### Data on InSb (I-4m2): biaxial strain in the (001) plane and the resulting mean nearest-neighbour distance

Runs with PBEsol in Quantum ESPRESSO 7.5 are used to find the biaxial strain in the (001) plane at which InSb (I-4m2) has a mean nearest-neighbour distance of 3.033 Å, to within 0.003 Å. Calculations are available only at the following settings: -0.8, 0, +0.8 and +1.6 %.

The first run, at 0 %, gives 3.011 Å.

As the result to date is too low, and because stretching a crystal usually moves its atoms apart, the search moves to +1.6 %. This gives 3.054 Å.

A linear estimate based on the last two runs gives about +0.82 %. Taking the nearest available setting, +0.8 %, the result is 3.032 Å.

The result agrees with the target of 3.033 Å within the tolerance, so the search stops here.